### Finding a crystal with a chosen shear modulus among crystals that contain strontium

We search 10 crystals that contain strontium for a shear modulus of 33.00 GPa, allowing 2.00 GPa either way. One candidate at a time, the shear modulus is calculated with r2SCAN in the unnamed plane-wave code. For each candidate, the volume per atom is already known from earlier calculations. The values are collected in the following table.

```
candidate,structure,volume per atom (Å³)
Sr2Ca2Bi2O,Imm2,29.44
Sr2Ti2O5,P4/mmm,13.02
Sr2ZnAsP,Cmc2_1,26.26
Sr3Cu2PbO6,P-1,14.62
SrVNiAs2,I-4m2,19.76
Sr4Te3S,Pm-3m,35.40
SrMnTeO6,P312,13.45
Sr2Ca2Sb2O,Imm2,28.37
SrTaNiAs2,I-4m2,20.70
Sr2HfPbO6,Fm-3m,14.49
```

When choosing among crystals that contain strontium, it helps that a larger volume per atom has mostly gone with a lower shear modulus in earlier results for such crystals. We let this guide the search.

The search opens with Sr2ZnAsP, whose calculated shear modulus is 29.52 GPa.

We are too low, which points to a crystal with a smaller volume per atom. With 20.70 Å³, SrTaNiAs2 fits, and it gives 27.00 GPa.

With SrTaNiAs2 we ended up further from the target, contrary to the rule of thumb. Clearly volume per atom does not decide everything, and we continue. We are too low, which points to a crystal with a smaller volume per atom. With 19.76 Å³, SrVNiAs2 fits, and it gives 32.03 GPa.

This crystal matches the target of 33.00 GPa, so the search ends after three runs.